Exercise: at which share of B replaced by Al does the shear modulus of BN (zinc blende) reach 144 GPa, within 10 GPa? We answer this with calculations using PBE in VASP. Only the following settings can be computed: 0, 25, 50, 75 and 100 %.

The first run is at 100 %. It gives 121 GPa. Step 2. The value from the first run is too low. That run used an end setting, so all remaining settings lie on one side of it. We take 75 % next. The result is 146 GPa. The result lies within the tolerance. We are done after two runs.